### Choosing the biaxial strain in the (0001) plane for a set mean nearest-neighbour distance in GaBSbP (P3m1)

This search looks for the biaxial strain in the (0001) plane that gives GaBSbP (P3m1) a mean nearest-neighbour distance of 2.168 Å ± 0.001 Å. The runs are made with PBEsol in ABINIT. Results can be obtained at 0, +1, +2 and +3 % only.

The search begins at 0 %, which gives 2.148 Å.
So far the value is too low. It is known that stretching a crystal usually moves its atoms apart. This points to +2 % as the next setting. The result is 2.168 Å.
This matches the target of 2.168 Å within the tolerance. The search stops here.